A formation energy of -1.41 eV/atom is wanted, within 0.08 eV/atom. The candidates are 9 crystals of space group I4/mmm that contain nitrogen. Each is calculated in turn, with PET-OMat-S in UPET.

Earlier calculations give the following values of mean nearest-neighbour distance for the candidates.

```
candidate  mean nearest-neighbour distance (Å)
LiAg2BN2                                1.9441
KAg2BN2                                 1.9908
Ca2ZnN2                                 2.0664
Zr2Hf3N5                                2.2547
Ti2Nb2C3N                               2.1822
ZrHf3N4                                 2.2603
Sc3GaN4                                 2.2144
NaAg2BN2                                1.9606
Y2GaN3                                  2.1956
```

Among crystals of space group I4/mmm that contain nitrogen, a larger mean nearest-neighbour distance has mostly been found together with a lower formation energy. The choice of candidates is guided by this. The search begins with LiAg2BN2. It gives 0.14 eV/atom. This is too high. So a crystal with a larger mean nearest-neighbour distance is taken next: Y2GaN3, with 2.1956 Å. It gives -1.08 eV/atom. The result is too high. A larger mean nearest-neighbour distance is therefore sought. Zr2Hf3N5 is chosen (2.2547 Å), and it gives -1.81 eV/atom. The last two results are joined by a straight line. It meets the target near a mean nearest-neighbour distance of 2.2223 Å. So Sc3GaN4 is taken, at 2.2144 Å, and gives -1.44 eV/atom. The crystal sought has therefore been found.